## A crystal with a set surface energy among films with (010) faces that contain gallium

Candidates: 11 films with (010) faces that contain gallium. Wanted: a surface energy of 0.489 J/m², tolerance 0.010 J/m². The surface energy is computed candidate by candidate with MACE-MPA-0 in MACE 0.3.16. Table of mean nearest-neighbour distances, one per candidate, from earlier calculations:

| candidate | crystal structure | film | mean nearest-neighbour distance (Å) |
|---|---|---|---|
| Li3AlGa2O6(010) | Cm | 9.2 Å | 1.81 |
| Al4GaAs5(010) | Cm | 6.0 Å | 2.44 |
| Al2GaInP4(010) | Cm | 3.9 Å | 2.34 |
| Ga2SiGeO7(010) | Cm | 4.1 Å | 1.79 |
| GaAlSb2(010) | Cm | 11.2 Å | 2.79 |
| Ga3InP4(010) | Cm | 7.8 Å | 2.37 |
| Al2GaAs3(010) | Imm2 | 12.2 Å | 2.46 |
| GaIn3P4(010) | Cm | 10.2 Å | 2.46 |
| BaScGa8(010) | C2/m | 9.2 Å | 2.68 |
| GaAlAs2(010) | Cm | 8.0 Å | 2.45 |
| AlGa2As3(010) | Cm | 6.0 Å | 2.45 |

For films with (010) faces that contain gallium, earlier results link mean nearest-neighbour distance and surface energy. A larger mean nearest-neighbour distance mostly means a lower surface energy. The next candidate is chosen on that basis.

Starting candidate: GaAlSb2(010), with 0.248 J/m². The result is below the target. BaScGa8(010) has a smaller mean nearest-neighbour distance (2.68 Å) and is tried next. It gives 0.488 J/m². This is the crystal that was looked for. The search ends here.